### Finding the pressure that gives TaMoTe2S2 (P3m1) a chosen density

The question here is which pressure brings the density of TaMoTe2S2 (P3m1) to 7.95 g/cm³, with a tolerance of 0.02 g/cm³. The runs were done with PBE+D3(BJ) in GPAW. We can run the calculations at 0, 1, 2 and 3 GPa, and at no other settings.

At 0 GPa, the first result is 7.81 g/cm³. The current result is too low. We know that pressure raises the density, so we move to 2 GPa, and the value there is 8.09 g/cm³.

From the last two runs, a linear estimate places the target at about 1.0 GPa. At 1 GPa, the nearest available setting, we obtain 7.96 g/cm³. This is within the tolerance, so the search ends here.